We want to find the biaxial strain in the (010) plane at which Sc4InN5 (Immm) has an in-plane stress of -6.89 GPa, to within 0.70 GPa. The calculations are done with PET-MAD-S 1.6 in UPET. Keep in mind that calculations are possible at -1.6, -0.8, +0.8 and +1.6 % and at no other settings.

We start at +0.8 % and obtain 3.10 GPa. Known from physics: more stretching needs more tensile stress. With the current value too high, the search moves to -0.8 % and obtains -3.45 GPa. The last two runs, joined by a straight line, point to roughly -1.64 %. At -1.6 %, the nearest setting available, the result is -7.34 GPa. The target is reached within the tolerance after three runs, and the search is complete.